The mean nearest-neighbour distance of GaAs (zinc blende) should come to 2.4738 Å, give or take 0.0020 Å. We vary the biaxial strain in the (110) plane and compute the mean nearest-neighbour distance with PBE+D3 in SIESTA. The available settings are -2, -1, 0, +1 and +2 %. No other settings can be run.

At 0 %, the first run gives 2.4914 Å. The current value is too high, and stretching a crystal usually moves its atoms apart. We therefore try -2 % and get 2.4575 Å. A straight line through the last two runs reaches the target near -1.0 %. The closest available setting is -1 %, which gives 2.4739 Å. The result meets the tolerance. We stop here.